This search looks for the share of Au replaced by Co giving Au (fcc) a volume per atom of 12.53 Å³, with a tolerance of 0.20 Å³. Each run is an EAM calculation in LAMMPS. For reference, the available settings are 0, 25, 50 and 75 %, and no others.

A first calculation at 25 % comes out at 15.49 Å³.
The value is above the target. With only one point the direction is unknown, so we try 75 %, which gives 12.61 Å³.
Inside the tolerance, so no further runs are needed. Two runs in all.